### Selecting from crystals that contain aluminium by elastic constant C11

The task was to identify, among 9 crystals that contain aluminium, a crystal with an elastic constant C11 of 53.27 GPa ± 9.00 GPa. I calculated candidates one by one using PET-OMAD-S in UPET. The table below gives the formation energy of each candidate, taken from earlier calculations.

```
candidate   structure  formation energy (eV/atom)
AlAgPtRu        F-43m                     -0.1454
AlGa3Bi4        P-43m                      0.0728
V3Al2WC2         P3m1                     -0.4606
Al3Ga2BN6        P3m1                     -0.9945
TiTaAl5Mo      P4/mmm                     -0.2486
Al2GaSb3         P3m1                     -0.1182
AlGa3InP5         R3m                     -0.3743
TaAlRu2        P4/mmm                     -0.6598
ScAl2In3N6       P3m1                     -0.7038
```

I guide the choice by a trend seen in earlier results for crystals that contain aluminium: those with a higher formation energy mostly have a lower elastic constant C11.

1. I began with AlAgPtRu, whose elastic constant C11 I calculated as 232.97 GPa.
2. Since the value exceeds the target, I took AlGa3Bi4, whose formation energy is higher at 0.0728 eV/atom. The result was 54.30 GPa.

This crystal is the one I was looking for.